Task: find the strain along [100] under uniaxial stress at which the volume per atom of ReMo3S8 (Imm2) reaches 17.93 Å³, within 0.01 Å³. Calculations use rev-vdW-DF2 in CP2K 2026.2. Results can be obtained only for -1.5, -0.75, 0, +0.75 and +1.5 %.

First run, at 0 %: 18.00 Å³.

The value so far is too high. Since stretching a crystal usually gives it more volume, the next setting is -0.75 %. It gives 17.93 Å³.

This is within the tolerance. The search ends after two runs.